At which strain along [100] under uniaxial stress does Cu2GeO4 (I4_1/amd) reach a density of 5.332 g/cm³, within 0.005 g/cm³? PBE calculations in VASP answer this. The available settings are -2, -1, 0, +1 and +2 %, and no others.

A first run at 0 % yields 5.298 g/cm³. Too low, so a probe at +2 % follows and gives 5.334 g/cm³. The target of 5.332 g/cm³ is met within the tolerance, and the search stops here. By interpolation, exactly 5.332 g/cm³ corresponds to about +1.89 %.